## Search among crystals of three elements for a given volume per atom

Target: volume per atom of 10.907 Å³, within 0.600 Å³, among 10 crystals of three elements. Method HSE06, program unnamed, one candidate per run. For every candidate the mean atomic mass is known beforehand. It is given below.

```
candidate,structure,mean atomic mass (u)
GeSiC2,P-4m2,31.2
MnPdO2,R-3m,48.3
Al2In3As5,R3m,77.3
InAgS2,R-3m,71.7
CuBSe2,I-42d,58.1
Sr3NiO4,Pm-3m,48.2
In2GeTe,I-42d,107.5
AuPdSn4,P4/mmm,129.7
AgBF4,Cmcm,32.4
CdPb3Se4,Pm-3m,131.2
```

Among crystals of three elements, earlier results indicate that a higher mean atomic mass mostly goes with a larger volume per atom. The choice of candidates was guided by this.

Starting with Sr3NiO4, a volume per atom of 15.368 Å³ is obtained.

Since the result is too high, GeSiC2 follows, its mean atomic mass being lower at 31.2 u. It gives 11.044 Å³.

The result for GeSiC2, 11.044 Å³, is within tolerance. Two runs were needed.